# Biaxial strain in the (001) plane as a control on the density of Hf2Ti3N5 (C2/m)

We ask at which biaxial strain in the (001) plane the density of Hf2Ti3N5 (C2/m) reaches 9.081 g/cm³, within 0.020 g/cm³, and answer this with calculations using PBEsol in SIESTA. Runs are available at -1, 0, +1 and +2 % and at no other settings.

At 0 %, the first calculation yields 9.200 g/cm³. The value so far is too high. Since stretching a crystal usually lowers its density, the search moves to +2 %, which gives 8.948 g/cm³. A linear estimate places the target at about +0.9 %. Taking the nearest available setting, +1 %, we obtain 9.074 g/cm³. This meets the target of 9.081 g/cm³ within the tolerance, so no further runs are needed.